The aim is to find, among 10 crystals of three elements, one with a shear modulus of 83.7 GPa ± 3.0 GPa. Candidates are calculated one by one with LDA in GPAW 26.7.0.

Earlier calculations give the volume per atom for each candidate. These values are listed below.

```
candidate          volume per atom (Å³)
CdZnS2 (P-4m2)                    20.96
Cu3SbTe4 (P-43m)                  23.01
Na3PSe4 (I-43m)                   22.40
NaLi2As (Heusler)                 15.53
CaZn3O4 (Pm-3m)                   10.29
AlGaS3 (R3c)                      17.21
Cd3HgTe4 (P-43m)                  32.71
VGaNi2 (Heusler)                  11.41
Al2CoCu (P4/mmm)                  11.71
ZnCdSe2 (P-4m2)                   24.10
```

Earlier data on crystals of three elements show a trend. A larger volume per atom mostly comes with a lower shear modulus.

First candidate: VGaNi2. Result: 40.9 GPa. This is too low. A crystal with a smaller volume per atom is next: CaZn3O4, with 10.29 Å³. It gives 85.0 GPa. This meets the target of 83.7 GPa. The search ends here.